Exercise: setting the lattice parameter a of Sc2AsTe (R-3m) by changing the share of Sc replaced by Y

The goal is to find the share of Sc replaced by Y that brings the lattice parameter a of Sc2AsTe (R-3m) to 7.22 Å, with a tolerance of 0.02 Å. Each run is an r2SCAN calculation in the unnamed code. You can only run the calculation at the following settings: 0, 33.3, 50, 83.3 and 100 %.

At 0 %, the first calculation gives 6.90 Å. With 50 %, the next run gives 7.09 Å. This is the only direction left, because the first run used the last setting at one end of the range and its value was too low. Fitting a straight line through the last two runs gives about 84 % for the target. The next run is therefore at 83.3 %, the nearest available setting, and gives 7.22 Å. This is within the tolerance, so the search ends here.